## In search of the right biaxial strain in the (0001) plane: the volume per atom of GeSb2Te4 (R-3m)

Calculations with PBEsol, performed in CP2K 2026.2, are used to locate the biaxial strain in the (0001) plane at which GeSb2Te4 (R-3m) has a volume per atom of 30.128 Å³, within 0.030 Å³. Calculations are available only at the following settings: 0, +1.5, +3 and +4.5 %.

A first calculation at 0 % yields 29.860 Å³.

It is well established that stretching a crystal usually gives it more volume. As the current result was too low, the setting +1.5 % was the sensible next choice, and it returned 30.117 Å³. With this result inside the tolerance, the search is complete after two runs.